In this example we search 10 crystals that contain selenium for an effective hole mass of 0.51 mₑ, allowing 0.02 mₑ, and we calculate the effective hole mass of one candidate at a time with PBE in VASP.

The following table summarises the band gap for all candidates, as obtained in earlier calculations.

```
candidate          band gap (eV)
MgCd3Se4 (Amm2)             0.89
MgCd4Se5 (R3m)              0.73
SnPb4SeS4 (I4mm)            0.38
MgCdSe2O8 (C2/m)            2.23
NaLiTaNbSe6 (R3)            0.59
MgZn2Te2Se (P3m1)           0.55
Li2AsPSe4 (P1)              0.65
Zn2Cd3Se3S2 (Cm)            0.85
SnSe2 (I-42d)               1.30
SrSnSe2 (Imma)              0.42
```

For crystals that contain selenium, earlier results suggest that the band gap and the effective hole mass tend to rise together: a larger band gap mostly comes with a larger effective hole mass. This helps us choose among the candidates. Our first choice is MgCd3Se4, for which we obtain 0.25 mₑ. To raise the result, a candidate with a larger band gap is selected: SnSe2 (1.30 eV), giving 0.52 mₑ. This crystal thus meets the target of 0.51 mₑ within the tolerance, and the search is complete after two runs.